**Matching a wanted minimum direct gap within crystals that contain oxygen**

Which of 10 crystals that contain oxygen has a minimum direct gap of 0.96 eV, within 0.20 eV? The minimum direct gap is computed one candidate at a time with PBEsol+D3 in SIESTA. Previous calculations provide the mean nearest-neighbour distance for each candidate, listed below.

```
candidate   structure  mean nearest-neighbour distance (Å)
CaSi2O5          C2/c                                1.738
Mg5ZnO6          C2/m                                2.100
BPO4              I-4                                1.484
MgO2             Pa-3                                1.688
In2O3            R-3c                                2.138
MgZn3O4          P3m1                                1.965
Mg2Zn3CdO6       P3m1                                2.131
KLaSn2O6        Fm-3m                                2.202
Cd2SnO4          Pbam                                2.147
Al2O3            C2/m                                1.790
```

For crystals that contain oxygen, previous calculations show mean nearest-neighbour distance and minimum direct gap mostly moving in opposite directions: a larger mean nearest-neighbour distance, a smaller minimum direct gap. The choice follows from that. I started with CaSi2O5. Its minimum direct gap comes out as 5.20 eV. Since the value is too high, the next candidate is In2O3, whose mean nearest-neighbour distance is larger (2.138 Å). Result: 1.07 eV. That is the one, so no further candidates need to be checked.